### Locating a desired substitution energy among point defects in crystals that contain silicon

This search covered 14 point defects in crystals that contain silicon and sought a substitution energy of 8.652 eV, within 0.200 eV. Each candidate was calculated individually with r2SCAN using VASP 6.6.1. Prior calculations supplied the change in volume per atom for the candidates, which is tabulated as follows.

| candidate | crystal structure | defect | change in volume (%) |
|---|---|---|---|
| LaIrSi3 | I4mm | Pt-doped, cell of 25 atoms | 0.223 |
| TiVSi4 | P2_1/m | Cr-doped, cell of 24 atoms | -0.990 |
| CoSi2 | fluorite | In-doped, cell of 48 atoms | 3.183 |
| WMoSi3Ge | P4mm | Sn-doped, cell of 24 atoms | 2.938 |
| GeSiC2 | P-4m2 | As-doped, cell of 32 atoms | 4.626 |
| Si3Bi2O9 | P6_3/m | S-doped, cell of 28 atoms | 5.865 |
| Si5C | I-4m2 | As-doped, cell of 30 atoms | 4.004 |
| W2MoSi6 | C222 | V-doped, cell of 36 atoms | -0.511 |
| SiGe3O8 | Cmmm | As-doped, cell of 24 atoms | 28.829 |
| Ti6AlSiC4 | P-6m2 | O-doped, cell of 48 atoms | -0.480 |
| CoSi | P2_13 | Sn-doped, cell of 32 atoms | 2.935 |
| Cr3Si | Pm-3n | Mn-doped, cell of 32 atoms | -0.202 |
| Si5Ge2Sn | P3m1 | Sb-doped, cell of 32 atoms | 1.601 |
| YRu2Si2 | I4/mmm | Ge-doped, cell of 25 atoms | 0.641 |

Previous results on point defects in crystals that contain silicon showed the change in volume per atom and the substitution energy mostly rising together, those with a larger change in volume per atom having a higher substitution energy. This guided the search.

First, -1.746 eV was obtained for As-doped Si5C. The value lay below the target, and the search moved to a larger change in volume per atom. The candidate As-doped SiGe3O8, with a change in volume per atom of 28.829 %, gave 8.562 eV. This crystal was accordingly the one sought, and no further candidates were examined after two runs.